# Screening crystals with the cubic perovskite structure for a chosen band gap

We search 10 crystals with the cubic perovskite structure for a band gap of 1.78 eV, within 0.20 eV, calculating one candidate after another with PBE+U in SIESTA.

The table shows the volume per atom of every candidate, taken from earlier calculations.

| candidate | volume per atom (Å³) |
|---|---|
| CaTiO3 | 11.94 |
| CsMnF3 | 16.69 |
| TiSnO3 | 12.46 |
| CsCaF3 | 18.81 |
| CsMgF3 | 15.24 |
| TiGeO3 | 11.85 |
| CsCdF3 | 18.42 |
| MgTiO3 | 11.52 |
| SrHfO3 | 14.24 |
| KZnF3 | 13.87 |

The choice follows a trend seen for crystals with the cubic perovskite structure. Earlier results show that a larger volume per atom mostly comes with a larger band gap. First up is SrHfO3, which gives 3.67 eV. Since that is too high, we choose MgTiO3, with a smaller volume per atom of 11.52 Å³, and obtain 1.51 eV. A linear estimate through the last two points suggests a volume per atom near 11.86 Å³. TiGeO3, with 11.85 Å³, is the nearest candidate left, and it gives 1.90 eV. That is close enough to 1.78 eV. This crystal is the answer, and the search took three runs.